Using rVV10 in the unnamed plane-wave code, I searched for the share of S replaced by Te at which SnS2 (P4_2/nmc) has a mean nearest-neighbour distance of 2.6265 Å, within 0.0100 Å. Keep in mind that calculations could only be done for 0, 12.5, 50 and 75 %.

Starting at 75 %, the result is 2.6785 Å. With the first run at the end of the range already too high, the search could only move one way. Running 50 % gave 2.6222 Å. With that, the target is met within tolerance and no further runs are needed.